### Selecting among crystals that contain barium by effective electron mass

The search covers 12 crystals that contain barium for an effective electron mass of 0.45 mₑ ± 0.05 mₑ. Each candidate is calculated separately with PBEsol in CP2K 2026.2. All structures had been relaxed with r2SCAN before these calculations.

Earlier calculations provide the following band gaps for the candidates.

```
candidate            band gap (eV)
Ba3HfTi2O9 (P4/mmm)          1.703
BaSn2PbO6 (Amm2)             0.941
BaSr2Sn3O9 (P4/mmm)          0.873
BaTiAl2O6 (I-42m)            1.445
BaLiTiNbO6 (F-43m)           1.579
BaNaTiNbO6 (F-43m)           1.570
BaZrTi2O7 (Imma)             2.378
BaHfAl2O6 (I-42m)            3.419
BaHf2PbO6 (Pmm2)             3.595
Ba3HfTiO7 (I4mm)             1.887
BaSrZrTiO6 (Pmmm)            2.199
BaSn2PbO6 (Pmm2)             0.798
```

In earlier results for crystals that contain barium, the band gap and the effective electron mass mostly rise together. A candidate with a larger band gap is therefore expected to have a larger effective electron mass. Candidate one, BaSrZrTiO6, yields 0.56 mₑ. Ba3HfTiO7 follows, chosen for its smaller band gap of 1.887 eV. Result: 0.68 mₑ. The result for Ba3HfTiO7 moved away from the target, against the rule of thumb. Band gap is not the only factor. BaNaTiNbO6 follows, chosen for its smaller band gap of 1.570 eV. Result: 0.45 mₑ. The result lies within the tolerance, so the search stops at this crystal.